# Search over shear strain between [010] and [100] for a given minimum direct gap of Sc6InN7 (C2/m)

The aim is to find the shear strain between [010] and [100] at which the minimum direct gap of Sc6InN7 (C2/m) reaches 1.13 eV, within 0.01 eV. This is determined from PBE calculations in ABINIT. No runs can be made at settings other than 0, +2.25, +4.5 and +6.75 %.

Starting at +6.75 %, the result is 0.99 eV.

Starting from an extreme setting gave a value that is too low. That leaves settings on one side only, and the next run, with +2.25 %, gives 1.13 eV.

The result lies close enough to the target of 1.13 eV, so no further run is needed.